Which of 9 crystals of space group P3m1 has an elastic constant C12 of 185.72 GPa, within 6.00 GPa? The elastic constant C12 is calculated for one candidate at a time with MACE-MPA-0 in MACE. For each candidate, the mean nearest-neighbour distance is already known from previous calculations and is listed below.

```
candidate   mean nearest-neighbour distance (Å)
HfTiRuN3                                 2.1085
SiGe3Sn2                                 2.5285
GaBAsN                                   1.8283
TaW5N6                                   1.9937
Zn2CdHgS4                                2.4322
GaCuO2                                   1.9111
CaZn5CdFe5                               2.5695
B2PN                                     1.7006
Al5Ga2BN8                                1.8444
```

Previous results for crystals of space group P3m1 point to a common trend, in which candidates with a larger mean nearest-neighbour distance mostly have a lower elastic constant C12. This trend is used to pick the next candidate.

1. The first calculation is for TaW5N6. Its elastic constant C12 comes out as 191.86 GPa.
2. The result is above the target. The search therefore moves to a crystal with a larger mean nearest-neighbour distance, HfTiRuN3 (2.1085 Å), which gives 188.51 GPa.

With this result inside the tolerance, the crystal is identified, and the workflow stops after two runs.